Target: a lattice parameter c of 49.490 Å (tolerance 0.030 Å) for Co3Ru2Si10 (R-3m), adjusted through the pressure. Method: PET-OMat-S, UPET. Within this data set, the setting takes the values 0, 2.5, 5 and 10 GPa only.

At 0 GPa, the first calculation yields 49.713 Å. Because pressure usually shortens the lattice parameters and the present value is too high, setting 5 GPa was taken next. It gave 49.302 Å.

From a straight line through the previous two runs, the target is expected at about 2.7 GPa. The next run was therefore made at 2.5 GPa and gives 49.495 Å. This value lies within the tolerance of the target, and the search stops here.